This section finds the biaxial strain in the (110) plane at which the density of SrTe (rock salt) comes to 5.02 g/cm³, within 0.01 g/cm³, using calculations with LDA in SIESTA. Calculations are available only at -1.2, 0, +1.2 and +2.4 %.

A first run at 0 % yields 5.10 g/cm³. So far the value is too high. It is known that stretching a crystal usually lowers its density, and this points to +2.4 % as the next setting. The calculation there gives 4.94 g/cm³. Drawing a straight line through the last two results puts the target near +1.2 %. The run is made at +1.2 %, the nearest available setting, and gives 5.02 g/cm³. The target is reached within the tolerance, and the search finishes here.